Here we search for the biaxial strain in the (110) plane that gives AlN (rock salt) a density of 4.217 g/cm³, within 0.020 g/cm³, using PBE in VASP. The choice is limited to -4.5, -3, -1.5 and 0 %, the only settings at which runs can be made.

The first run, at 0 %, gives 4.042 g/cm³. So far the result is too low. We know that stretching a crystal usually lowers its density, so we move to -1.5 % and get 4.149 g/cm³. A straight line through the last two runs reaches the target at about -2.5 %. The nearest available setting is -3 %, which gives 4.257 g/cm³. No setting hits the target. The neighbours -3 % and -1.5 % give results on either side of 4.217 g/cm³, but neither is within the tolerance. The closer one is -3 %, with 4.257 g/cm³. A straight line between the two reaches 4.217 g/cm³ at about -2.4 %.